## Screening of crystals of four elements for a target band gap

Calculations with PBE+D3(BJ) in GPAW are used to find, among 15 crystals of four elements, a crystal whose band gap equals 1.992 eV to within 0.090 eV. Only one candidate is calculated at a time. The geometries were not relaxed in these calculations but had been optimized earlier with r2SCAN.

The following table gives the known mean atomic mass of each candidate.

```
candidate,mean atomic mass (u)
MgZn2CdO4 (P1),41.43
AlInSbAs (Pm),84.62
Cd4TeSe2S (Cm),95.91
Mg3Zn3Cd2Se8 (Cmm2),70.35
ZnPbSeS (P4/mmm),95.90
AlInAg2Te4 (I-4),108.49
ZnCd6HgSe8 (P1),98.26
Hg3TeSeS (Imm2),140.07
Mg3CdSe2S2 (Pm),50.92
Mg3Zn3Cd2S8 (Cmm2),46.90
AlGa2In2As5 (Cm),77.07
CaMg2CdSe4 (Cm),64.62
AlGa3Sb3As (Cm),84.54
Al2GaBAs4 (Cm),54.27
ZnCdSi2O6 (R3),33.00
```

Earlier results for crystals of four elements show that those with a higher mean atomic mass mostly have a smaller band gap. This was used to guide the choice of candidates.

1. The first candidate is AlGa3Sb3As, for which a band gap of 0.000 eV is obtained.
2. This result is too low, so a crystal with a lower mean atomic mass is taken next: ZnCdSi2O6, with a mean atomic mass of 33.00 u. It gives 2.936 eV.
3. Based on a straight line through the last two values, the target lies at a mean atomic mass of approximately 49.57 u. The closest candidate not yet calculated is Mg3CdSe2S2, at 50.92 u, and its result is 2.046 eV.

As this value lies within the tolerance of the target, the search among the crystals was concluded with this candidate.